This page records a search among 11 crystals of space group I4/mmm that contain oxygen for a minimum direct gap of 3.26 eV, with a tolerance of 0.09 eV. Each candidate is calculated in turn with PBE in VASP. Structures were not relaxed in these runs but taken from a prior relaxation with PBEsol.

The table below gives the mean atomic mass of each candidate, which is already known.

| candidate | mean atomic mass (u) |
|---|---|
| Zr2Pb3O7 | 76.3 |
| Ba2Zn3As2O2 | 72.5 |
| SiO2 | 20.0 |
| Sr2SnO4 | 51.1 |
| Mg2CdO3 | 34.8 |
| Na2HgO2 | 55.7 |
| Na2BeO2 | 17.4 |
| Sr2HfO4 | 59.7 |
| Sr2TiO4 | 41.0 |
| Ta2O5 | 63.1 |
| Mg3Zn2O5 | 28.4 |

Previous results for crystals of space group I4/mmm that contain oxygen point to a trend: a higher mean atomic mass mostly comes with a smaller minimum direct gap. The search follows this trend. Starting with Na2HgO2, the result is 1.92 eV. The value falls short of the target, which points to a lower mean atomic mass. The next candidate is Mg2CdO3, with 34.8 u, giving 2.57 eV. Too low, then, so we look for a lower mean atomic mass and pick SiO2 (20.0 u). The result is 5.40 eV. The linear estimate from the last two results is a mean atomic mass of about 31.2 u. The closest remaining candidate is Mg3Zn2O5, at 28.4 u, which gives 3.21 eV. This is the crystal we were looking for, so the search ends here.